The search concerns TaWMo2Si8 (Pmmm) and asks which biaxial strain in the (100) plane brings its density to 7.99 g/cm³, within 0.01 g/cm³. The answer is obtained from r2SCAN calculations in VASP. Calculations are available only at -0.75, 0, +0.75 and +1.5 %.

Initially, a run is made at +0.75 %. It returns 7.84 g/cm³. Because stretching a crystal usually lowers its density, a value that is too low points to -0.75 % as the next setting. This run gives 7.99 g/cm³. This is within the tolerance of the target, and the search ends here.